The task is to find the share of Si replaced by Ge at which SnSiO4 (P2) has a formation energy of -1.4665 eV/atom, within 0.0300 eV/atom. Calculations with PBE, run in VASP 6.6.1, provide the answer. The available runs cover 0, 33.3, 66.7 and 100 % and nothing in between.

A first run at 33.3 % returns -1.8368 eV/atom. To see which way the value moves after a first result that is too low, we add a run at 100 % and obtain -1.4484 eV/atom. The value meets the target of -1.4665 eV/atom within the tolerance. The search is complete after two runs. Between the runs, interpolation puts the exact value of -1.4665 eV/atom at about 96.9 %.